**Screening crystals that contain aluminium by elastic constant C33**

We search 13 crystals that contain aluminium for one with an elastic constant C33 of 108 GPa, within 8 GPa. Each candidate is calculated in turn with SevenNet-l3i5+D3(BJ) in SevenNet. The table below lists the mean nearest-neighbour distance of each candidate, taken from earlier calculations.

| candidate | structure | mean nearest-neighbour distance (Å) |
|---|---|---|
| AlIn2As3 | P3m1 | 2.55 |
| GaAlAs2 | P3m1 | 2.45 |
| AlIn2Sb3 | P3m1 | 2.74 |
| LuAlGa2S6 | R3 | 2.41 |
| YAl3O6 | R3 | 1.91 |
| Al4GaP5 | I-4 | 2.35 |
| AlGa2InO6 | P-3m1 | 1.97 |
| ScAl2GaN4 | P4mm | 2.00 |
| Al4GaAs4P | I-4 | 2.41 |
| LuScAl2O6 | P-3m1 | 1.92 |
| Sr3TaAl3Si2O14 | P321 | 1.82 |
| ScAlO3 | R3c | 1.92 |
| Sc2AlBiO6 | P-6m2 | 2.04 |

In earlier results for crystals that contain aluminium, a larger mean nearest-neighbour distance usually came with a lower elastic constant C33. The search makes use of this.

Our first choice is AlIn2Sb3, with a result of 67 GPa. We need a higher value, so we choose AlIn2As3 with its smaller mean nearest-neighbour distance of 2.55 Å. It gives 102 GPa. This crystal meets the target of 108 GPa, so the search stops after two runs.